To find which of 13 films that contain sulfur reaches an electron affinity of 1.9 eV within 0.1 eV, calculations with PBE0@PBE in GPAW are made candidate by candidate. Before these calculations, the structures were relaxed with another method, PBE. The band gap of each candidate is known from earlier calculations and is listed below.

```
candidate,crystal structure,film,band gap (eV)
Ba4In2Te2S5(100),P4/mbm,4.2 Å,3.24
La2SO2(11-20),P-3m1,8.1 Å,4.50
AlAgSeS(010),Cc,4.2 Å,4.46
Zn3SO2(110),Cmc2_1,5.2 Å,4.10
Cd2TeS(11-20),R3m,6.7 Å,2.91
SnPbTeS(11-20),R3m,8.8 Å,2.07
NaBiSeS(100),Pmn2_1,8.4 Å,1.94
PbS(001),rock salt,6.0 Å,2.94
Mg2SO(110),P4/mmm,9.7 Å,5.17
RuGeS(100),Pmn2_1,7.4 Å,0.43
Si5S2O8(0001),–,"9 Å, S at the surface",4.90
Ge2SnTe2S(010),Cm,6.3 Å,1.59
In2S3(10-11),R-3c,8.2 Å,2.86
```

Among films that contain sulfur, a larger band gap has mostly gone with a smaller electron affinity in earlier results, and this guides the search. For Ba4In2Te2S5(100), the first candidate, the result is 2.3 eV. Next, because the value is too high, comes Zn3SO2(110), whose band gap of 4.10 eV is larger. Its result is 3.7 eV. For Zn3SO2(110), the result moved away from the target, against the rule of thumb, so the band gap is evidently not all that counts. The search goes on. With the result above the target, Si5S2O8(0001) is chosen for its larger band gap of 4.90 eV. It gives 3.5 eV. Too high a result calls for a larger band gap, and Mg2SO(110), with 5.17 eV, gives 1.8 eV. Since this is within the tolerance of the target value, this crystal is the one that was looked for, found after four runs.